# Selection of a crystal with a chosen band gap from sheets that contain boron

The goal is a crystal with a band gap of 1.756 eV, within 0.060 eV, from among 9 sheets that contain boron. Each candidate is computed separately using PBE in VASP 6.6.1.

The table lists the mean nearest-neighbour distance of each candidate, taken from earlier calculations.

```
candidate  mean nearest-neighbour distance (Å)
BAs                                     1.9575
B2CS                                    1.7079
GeBTe                                   2.1652
B4P3N                                   1.6497
B2SeC                                   1.7463
B2PN                                    1.5636
B4SeC2S                                 1.7229
BTeCl                                   1.9736
BSb                                     2.1579
```

Among sheets that contain boron, a larger mean nearest-neighbour distance has mostly gone with a smaller band gap in earlier results. The choice of candidates follows this.

1. The search starts with BSb, which gives 0.323 eV.
2. The result falls short of the target. The next candidate should have a smaller mean nearest-neighbour distance, and B4SeC2S, at 1.7229 Å, is chosen. It yields 0.896 eV.
3. Since the value is too low, the search moves to a smaller mean nearest-neighbour distance. B2PN, with 1.5636 Å, gives 1.731 eV.

This crystal is the one sought, and the search ends.